We ask at which biaxial strain in the (001) plane the density of SrAuSi3 (I4mm) reaches 6.45 g/cm³, within 0.01 g/cm³. revPBE+D3(BJ) calculations in GPAW answer this. Calculations are available only at 0, +0.75, +1.5 and +2.25 %.

The first run, at +2.25 %, gives 6.40 g/cm³. Because stretching a crystal usually lowers its density, a result that is too low points to +0.75 %. That setting gives 6.49 g/cm³. A linear estimate from the last two runs gives about +1.42 %. We run at +1.5 %, the closest setting, and obtain 6.45 g/cm³. This value is close enough to 6.45 g/cm³. The search is complete after three runs.